## Screening crystals that contain sodium by band gap

Which of 12 crystals that contain sodium has a band gap of 3.80 eV, within 0.10 eV? We calculated the band gap for one candidate at a time with PBEsol+D3(BJ) in GPAW. Before the calculations, the structures were relaxed using PBEsol.

The table lists the known mean atomic mass of every candidate.

```
candidate,structure,mean atomic mass (u)
NaLiTe2,P6_3/mmc,71
Na2GeTeO6,R3,34
NaAuTe,P6_3/mmc,116
Na2CdS2,Ibam,45
NaHS,Pmc2_1,19
NaSb2,cubic Laves,89
NaLaMg4As4,P2/m,56
Na2Mg2CO,R3m,20
RbNaO,P4/nmm,41
NaLaMg4P4,P2/m,38
NaLiCu2Se2,Immm,52
Na4H3F,P4/mmm,14
```

Earlier results for crystals that contain sodium suggest that the band gap is mostly smaller where the mean atomic mass is higher, and the search uses this as a guide. The first candidate is RbNaO, with a band gap of 0.86 eV. That is too low, so next is a crystal with a lower mean atomic mass: Na4H3F, at 14 u. It gives 3.79 eV. So this is the one, and the search is complete after two runs.